Among 16 crystals of four elements, we search for a formation energy of −3.3114 eV/atom, with a tolerance of 0.1000 eV/atom. The formation energy is calculated for one candidate after another, with LDA in GPAW.

We already have the mean nearest-neighbour distance for each candidate from earlier calculations. Here they are.

```
candidate   structure  mean nearest-neighbour distance (Å)
Cd3HgTe3S        Ima2                               2.6221
MgCd2Te2S       I-4m2                               2.6344
La2ScFeO6      P4/mmm                               2.0596
YInAg2Te4         I-4                               2.7451
SrNbSO2        P4/mmm                               2.2484
BaZr2PbO6      P4/mmm                               2.2239
Ba2TaBiO6         R-3                               2.1490
ZrSnPb2O6       Fm-3m                               2.1897
GaSbTeSe2         R3m                               2.7084
LuTaSi2O8       I-4m2                               1.7094
BaCaPb2O6      P4/mmm                               2.2518
LaMn2BiSb        P3m1                               2.6936
LiAlPI            R3m                               2.3923
GeSnPb2C2        P3m1                               2.2889
MgCdGe2P4         I-4                               2.3668
ZnCu2GeTe4      I-42m                               2.5245
```

I used a trend from earlier results for crystals of four elements. In these, a larger mean nearest-neighbour distance mostly comes with a higher formation energy.

Our first candidate is GaSbTeSe2, with a calculated formation energy of −0.2333 eV/atom. That value is too high. We move to a smaller mean nearest-neighbour distance and take La2ScFeO6, whose mean nearest-neighbour distance is 2.0596 Å. The result is −3.2108 eV/atom. The value is too high, so the next crystal needs a smaller mean nearest-neighbour distance. We try LuTaSi2O8 (1.7094 Å) and get −3.3066 eV/atom. It meets the target within the tolerance. The search needed three runs to find this crystal.